**Finding the pressure that gives ZrSe2 (CdI2 type) a set mean nearest-neighbour distance**

Using LDA in SIESTA, we searched for the pressure giving a mean nearest-neighbour distance of 2.650 Å for ZrSe2 (CdI2 type), to within 0.001 Å. Only the settings 0, 0.5, 1 and 2 GPa were accessible to the calculations.

The search began at 0.5 GPa, with a result of 2.660 Å. The result so far was too high. It is known that pressure usually brings the atoms closer together, so 2 GPa was chosen next and gave 2.650 Å. The value was within the tolerance, which ended the search.